Which of these 9 crystals of space group P4mm that contain silver has an elastic constant C11 of 163.86 GPa, to within 5.00 GPa? We find out by calculating candidates one after another with PET-MAD-S 1.6 in UPET.

We already have the mean nearest-neighbour distance of every candidate from earlier calculations. The table sums it up.

| candidate | mean nearest-neighbour distance (Å) |
|---|---|
| Ag4SbAs | 2.76 |
| Zn3Ag3Au2 | 2.74 |
| AgAu3PtIr | 2.78 |
| AlAg2Ir2As | 2.49 |
| Ag3Au2Pd3 | 2.82 |
| Sc2CuAg | 2.80 |
| Nb2CuAg | 2.74 |
| K2Ag2TeSe | 3.04 |
| Na2Ag2TeSe | 2.91 |

Earlier work on crystals of space group P4mm that contain silver gives a useful rule of thumb: larger mean nearest-neighbour distance, mostly lower elastic constant C11. That is what steers the next pick.

1. The first candidate is Sc2CuAg, and its elastic constant C11 comes out at 102.42 GPa.
2. We fell short, so the next pick has a smaller mean nearest-neighbour distance. That is Nb2CuAg, with 2.74 Å, giving 161.60 GPa.

The search is done, since this crystal is the match. Total: two runs.